Finding the pressure that sets the mean nearest-neighbour distance of Cu (fcc)

We seek the pressure that brings the mean nearest-neighbour distance of Cu (fcc) to 2.5068 Å. The tolerance is 0.0020 Å. Calculations use PBEsol in GPAW 26.7.0. Calculations are available only at 0, 2.5, 5, 7.5 and 10 GPa.

The first run, at 0 GPa, gives 2.5292 Å. Because pressure usually brings the atoms closer together, a result that is too high points to 2.5 GPa. That setting gives 2.5170 Å. The last two runs suggest, by a straight line, about 4.6 GPa. The closest setting we can use is 5 GPa. It yields 2.5056 Å. It matches the target of 2.5068 Å within the tolerance. No further runs are needed.

The following table gives every run in sequence.

| pressure (GPa) | mean nearest-neighbour distance (Å) |
|---|---|
| 0 | 2.5292 |
| 2.5 | 2.5170 |
| 5 | 2.5056 |